ZnS (wurtzite): setting the phonon-limited hole mobility at 300 K normal to the strained plane through the choice of biaxial strain in the (0001) plane

The aim was a phonon-limited hole mobility at 300 K normal to the strained plane of 91 cm²/(V s) for ZnS (wurtzite), to within 4 cm²/(V s), by adjusting the biaxial strain in the (0001) plane. The calculations used PBEsol in Quantum ESPRESSO. For the mobility, the bands were fitted to HSE06 in VASP, and the electron–phonon couplings come from a GGA in Quantum ESPRESSO. No settings other than 0, +1, +2 and +3 % can be used for the runs.

At +3 %, the calculation gives 109 cm²/(V s). An extreme setting was used first, and the value it produced is too high. The remaining options are all on one side, so the next run is at +1 %, with the result 38 cm²/(V s). The target lies between the results at +1 % and +3 %, so the next run was at +2 %, between the two. It gave 91 cm²/(V s). The target is met at +2 %, where the calculation gives 91 cm²/(V s). In total, three runs were made.